### Finding the pressure that gives TaAlCu (Amm2) its target mean nearest-neighbour distance

We want the pressure at which the mean nearest-neighbour distance of TaAlCu (Amm2) comes to 2.534 Å, give or take 0.001 Å, and we are finding it with PBEsol in the unnamed code. We can carry out the calculations at 0, 2, 4 and 6 GPa, and at no other settings.

At 6 GPa, the starting point, the result is 2.518 Å.
So far the result is too low. Since pressure usually brings the atoms closer together, we moved to 2 GPa next, and that gave 2.534 Å.
That is within the tolerance, so the search ends here after two runs.